# How we picked a crystal by its volume per atom from crystals that contain niobium

Among 14 crystals that contain niobium, we looked for a crystal whose volume per atom came to 10.217 Å³, to within 0.300 Å³, running PET-OMat-S in UPET for one candidate at a time. This was the mean atomic mass we already knew for each candidate:

```
candidate	mean atomic mass (u)
Ta3Nb2C5 (Immm)	79
Nb2WMo3 (Cmm2)	110
Nb4Bi2SbAs (Pc)	123
TiTa4NbC6 (P3m1)	78
Ti3NbSi4 (Pmm2)	44
Zr2HfTaNb2N6 (P3m1)	68
ZrHfNbCN2 (Pmmn)	67
TaNb4VC2N4 (Cm)	57
Nb3V2CN4 (R-3m)	45
HfNbN2 (Imma)	75
TaNbSi2 (P4/mmm)	83
TiTaNb5Ru7 (Amm2)	100
NbCoCu (Imma)	72
NbVGa2Pb4O12 (I4/mmm)	65
```

Earlier results for crystals that contain niobium showed that those with a higher mean atomic mass mostly had a larger volume per atom. We used that to guide the choice.

The search began with NbCoCu, at 13.302 Å³. Since the result was above the target, we moved to a lower mean atomic mass and took Nb3V2CN4 (45 u), which gave 10.224 Å³. That matched the target of 10.217 Å³, and the search ended after two runs.